Target: mean nearest-neighbour distance of CoS2 (Pa-3) equal to 2.322 Å (tolerance 0.010 Å). Varied: share of S replaced by Se. Method: SevenNet-0, SevenNet 0.13.0. Calculations are available only at 0, 37.5, 62.5, 87.5 and 100 %.

Starting value: 2.194 Å at 0 %.

37.5 % is run second. The first run used an extreme setting and gave too low a value, which leaves only settings on one side. The value for 37.5 % is 2.291 Å.

Continuing in the same direction, the run at 87.5 % gives 2.394 Å.

The last two runs, joined by a straight line, give an estimate of 53 %. At 62.5 %, the nearest setting available, the result is 2.341 Å.

The target 2.322 Å is bracketed but not met. The results for 37.5 % and 62.5 %, two neighbouring settings, both miss the tolerance. 62.5 % is the closer of the two, with 2.341 Å. A linear fit through both results meets 2.322 Å at about 53 %.